For Pd (fcc), the share of Pd replaced by Au is sought at which the entropy at 298 K equals 43.05 J/(K·mol of atoms) within a tolerance of 0.60 J/(K·mol of atoms). The entropy at 298 K is calculated with PET-OMAD-S using UPET. Calculations are available only at 0, 25, 50, 75 and 100 %.

Initially, a run is made at 25 %. It returns 37.41 J/(K·mol of atoms). Since the result falls short of the target and the direction of the dependence is not yet known, a further run follows at 75 %. The result there is 43.17 J/(K·mol of atoms). With this result inside the tolerance, the search is complete after two runs. Interpolated between the calculated points, exactly 43.05 J/(K·mol of atoms) would be attained at about 74.0 %.